Which of 10 crystals that contain aluminium has an elastic constant C13 of 63.6 GPa, within 2.0 GPa? To find out, we calculate the elastic constant C13 with PET-MAD-S 1.6 in UPET, one candidate at a time. The table below collects the mean nearest-neighbour distance of each candidate, taken from earlier calculations.

| candidate | mean nearest-neighbour distance (Å) |
|---|---|
| Al2GaInSb4 (R3m) | 2.683 |
| Nb4Al2CN (P-3m1) | 2.347 |
| SrAlS2F (P4/mmm) | 2.340 |
| Ti3Nb2Al11 (P4mm) | 2.761 |
| Al4GeSb2Se (I-42m) | 2.523 |
| Al2CuAgS4 (I-4) | 2.305 |
| LiY6Al (P-6m2) | 3.324 |
| AlTlBi2 (P4/mmm) | 3.224 |
| LaAl3Pd (I4mm) | 2.634 |
| Al3PN2 (P3m1) | 1.964 |

Earlier results for crystals that contain aluminium offer a useful guide: those with a larger mean nearest-neighbour distance mostly have a lower elastic constant C13.

The first candidate is Al2GaInSb4, with an elastic constant C13 of 26.1 GPa. That falls short of the target, which points to a smaller mean nearest-neighbour distance. The choice is Al2CuAgS4, with a mean nearest-neighbour distance of 2.305 Å, and it comes out at 63.0 GPa. So Al2CuAgS4, with 63.0 GPa, is a crystal that meets the target. It took two runs.